Tuning the mean nearest-neighbour distance of Lu2MgS4 (spinel) by biaxial strain in the (001) plane

Calculations with PET-OMat-S, carried out in UPET 0.3.1, are used to find the biaxial strain in the (001) plane that brings the mean nearest-neighbour distance of Lu2MgS4 (spinel) to 2.5548 Å, within 0.0010 Å. Of all possible settings, only 0, +1.2, +2.4 and +3.6 % are covered by calculations.

Starting at 0 % yields 2.5485 Å. At this point the value is too low. From physics, stretching a crystal usually moves its atoms apart, so +2.4 % comes next, with a result of 2.5638 Å. On a straight line through the previous two results the target falls at about +1.0 %. Running at +1.2 %, the nearest setting, gives 2.5552 Å. That result meets the target of 2.5548 Å within the tolerance, so no further runs are needed.